The question: which of 11 crystals of four elements has a density of 6.47 g/cm³, within 0.20 g/cm³? We calculate the density with MACE-MPA-0 in MACE, one candidate at a time. The mean atomic mass is already known for every candidate, as listed below.

```
candidate     structure  mean atomic mass (u)
Mn3Cd2Re3Ge4       Cmmm                   103
Sr2LaIrO6           R-3                    60
Sc2Al4FeGe2      I4/mmm                    44
BaLiPdH3       P6_3/mmc                    42
InCdSbS             R3m                    95
HfV5CN5            P3m1                    43
NaLiBi2O6          Cmmm                    54
KNa3Te2O6           P-3                    38
Nb2W3C2N3         P-6m2                    80
ZrHfNbN3           P3m1                    67
Ge6Te3Se2S           C2                    84
```

For crystals of four elements, earlier results suggest a simple rule: a higher mean atomic mass mostly means a higher density. We follow it here. Starting with KNa3Te2O6, we get 3.78 g/cm³. Below the target, so we choose Sr2LaIrO6, whose mean atomic mass of 60 u is higher, and obtain 6.59 g/cm³. This is the crystal we were looking for, found after two runs.